Adjustment of the biaxial strain in the (001) plane to reach a chosen density for Mn3Ni8Pt (P4/mmm)

Target: a density of 9.80 g/cm³ for Mn3Ni8Pt (P4/mmm), within 0.01 g/cm³. The setting varied is biaxial strain in the (001) plane, and each run is carried out with PET-OMat-S in UPET 0.3.1. The workflow supports runs at the following settings only: 0, +1.2, +2.4 and +3.6 %.

The first run, at +3.6 %, gives 9.54 g/cm³.

Because stretching a crystal usually lowers its density and the current value is too low, the workflow selects +2.4 % as the next setting. It returns 9.62 g/cm³.

The last two runs, joined by a straight line, point to about −0.3 %. Running at the nearest available setting, 0 %, gives 9.80 g/cm³.

With this value inside the tolerance, the workflow finishes.